The search covers 10 crystals that contain chromium, with the aim of finding a formation energy of −0.6072 eV/atom (tolerance 0.0400 eV/atom). Candidates were calculated one after another with PBEsol in VASP.

Earlier calculations give the following values of the mean nearest-neighbour distance for the candidates.

```json
[
  {"candidate": "ScCrInC", "structure": "P-6m2", "mean nearest-neighbour distance (Å)": 2.31},
  {"candidate": "Ta2CrCN2", "structure": "P-6m2", "mean nearest-neighbour distance (Å)": 2.14},
  {"candidate": "Cr4CN3", "structure": "Pm-3m", "mean nearest-neighbour distance (Å)": 2.02},
  {"candidate": "CrWAsO", "structure": "P4/nmm", "mean nearest-neighbour distance (Å)": 2.24},
  {"candidate": "CrCd2O4", "structure": "I4/mmm", "mean nearest-neighbour distance (Å)": 1.98},
  {"candidate": "MnCr4FeB4", "structure": "P4/m", "mean nearest-neighbour distance (Å)": 2.02},
  {"candidate": "Cr2WB3", "structure": "Amm2", "mean nearest-neighbour distance (Å)": 1.99},
  {"candidate": "NbCrO4", "structure": "I-4m2", "mean nearest-neighbour distance (Å)": 1.97},
  {"candidate": "MnCrGe", "structure": "P6_3/mmc", "mean nearest-neighbour distance (Å)": 2.39},
  {"candidate": "NbCrCN", "structure": "P4/mmm", "mean nearest-neighbour distance (Å)": 2.09}
]
```

The choice of candidates relied on earlier results for crystals that contain chromium, in which the formation energy is mostly higher where the mean nearest-neighbour distance is larger. Starting with Ta2CrCN2, the formation energy comes out as −0.6965 eV/atom. Since the value falls short of the target, CrWAsO was taken next because of its larger mean nearest-neighbour distance of 2.24 Å. The result is −0.5969 eV/atom. This crystal meets the criterion, and the search stops here.